## Tuning the minimum direct gap of K6ZnSe4 (P6_3mc) by biaxial strain in the (0001) plane

We run VASP with PBE at several values of the biaxial strain in the (0001) plane until the minimum direct gap of K6ZnSe4 (P6_3mc) lies within 0.009 eV of 1.693 eV. We restrict the calculations to the settings -1.5, -0.75, 0, +0.75 and +1.5 %, since the setup admits no others.

At +1.5 %, the first calculation yields 1.607 eV.

The first run uses the outermost setting and returns a value that is too low, so every remaining candidate lies on one side of it. The next run uses 0 % and gives 1.691 eV.

The result meets the target of 1.693 eV within the tolerance, so the search stops here.